Using VASP 6.6.1 with r2SCAN, I searched for the biaxial strain in the (001) plane at which the mean nearest-neighbour distance of CaMg2CdSe4 (Cm) comes to 2.6203 Å, within 0.0008 Å. For this check, the available settings are 0, +1, +2 and +3 %, so the answer has to come from one of those.

First run at 0 %: 2.6117 Å. Stretching a crystal usually moves its atoms apart. Given that the value is too low, +2 % is the sensible next setting, and it gives 2.6220 Å. Since the target falls between 0 % and +2 %, I tried +1 % in between and got 2.6179 Å. Between +1 % and +2 % there is no other setting, and the target of 2.6203 Å sits between their results. Neither is within the tolerance. The nearer one is +2 %, giving 2.6220 Å. Drawing a straight line between the two gives about +1.6 % for the target.